# Searching single layers for a chosen in-plane Young's modulus

Which of these 10 single layers reaches an in-plane Young's modulus of 110 N/m? A miss of up to 3 N/m is allowed. We compute the in-plane Young's modulus of one candidate after another, using PBE in CP2K.

Earlier calculations give the mean nearest-neighbour distance of each candidate. They are listed below.

```json
[
  {"candidate": "AlBAs2", "mean nearest-neighbour distance (Å)": 2.0672},
  {"candidate": "Sn2SeS3", "mean nearest-neighbour distance (Å)": 2.6416},
  {"candidate": "InSbS3", "mean nearest-neighbour distance (Å)": 2.6658},
  {"candidate": "InBiPI", "mean nearest-neighbour distance (Å)": 2.9369},
  {"candidate": "TaAsSe4", "mean nearest-neighbour distance (Å)": 2.5500},
  {"candidate": "CaCl2", "mean nearest-neighbour distance (Å)": 2.7738},
  {"candidate": "AlBN2", "mean nearest-neighbour distance (Å)": 1.5387},
  {"candidate": "GeSb2Te4", "mean nearest-neighbour distance (Å)": 3.0053},
  {"candidate": "Hf3Te2SeS3", "mean nearest-neighbour distance (Å)": 2.6384},
  {"candidate": "AlBP2", "mean nearest-neighbour distance (Å)": 1.9678}
]
```

Earlier results for single layers show a pattern. Those with a larger mean nearest-neighbour distance mostly have a lower in-plane Young's modulus. This guides our choice.

1. The first candidate is TaAsSe4. Its in-plane Young's modulus comes out at 46 N/m.
2. Too low. The next candidate should have a smaller mean nearest-neighbour distance. We take AlBP2 (1.9678 Å), which gives 83 N/m.
3. Drawing a straight line through the last two results suggests a mean nearest-neighbour distance of about 1.5430 Å. Next is AlBN2, which comes nearest with 1.5387 Å. It returns 149 N/m.

No match, then. The mean nearest-neighbour distance of the wanted crystal ought to lie between 1.5387 Å and 1.9678 Å. That follows from the results and from the rule that guided the search. Yet none of the remaining candidates has a mean nearest-neighbour distance in that range. The best result was for AlBP2: 83 N/m.